# Tuning the band gap of Mg3Zn2O5 (R-3m) by biaxial strain in the (0001) plane

Target: a band gap of 2.07 eV for Mg3Zn2O5 (R-3m), within 0.01 eV. Setting: biaxial strain in the (0001) plane. Method: LDA in CP2K. The crystal structures were relaxed with PBE beforehand. Calculations are available only at -4.5, -3, -1.5 and 0 %.

The first run, at -3 %, gives 2.19 eV. This is too high. One run does not show which way to go. A second run at -1.5 % gives 2.13 eV. Drawing a straight line through the last two results points to about 0.0 %. At the nearest setting, 0 %, the result is 2.07 eV. The target is reached within the tolerance. In total, three runs were made.